Selecting crystals of space group R3m that contain arsenic by formation energy

We calculate the formation energy of 13 crystals of space group R3m that contain arsenic one after the other with LDA in CP2K 2026.2, until a value lies within 0.0100 eV/atom of -0.1411 eV/atom.

Known values of mean atomic mass for all candidates:

\begin{tabular}{lr}
\hline
candidate & mean atomic mass (u) \\
\hline
AlIn3Sb3As & 101 \\
ZnCdAsBr & 83 \\
In4Sb3As & 112 \\
AlGaAsP & 51 \\
Ga4SbAs2P & 73 \\
Al4AsP3 & 34 \\
Al2Ga3As3P2 & 55 \\
In4SbAs2P & 95 \\
Al3InBAs5 & 58 \\
Al2In2As3P & 67 \\
AlGaIn2As4 & 78 \\
Al3Ga4As7 & 63 \\
Al4SbAs2P & 51 \\
\hline
\end{tabular}

Earlier results for crystals of space group R3m that contain arsenic show that those with a higher mean atomic mass mostly have a higher formation energy. This guides the choice of candidates.

Candidate 1, Al4AsP3, yields -0.5976 eV/atom. Below target, so the search moves to AlIn3Sb3As, with a higher mean atomic mass (101 u), and obtains -0.1463 eV/atom. This crystal meets the target of -0.1411 eV/atom, and the search stops here.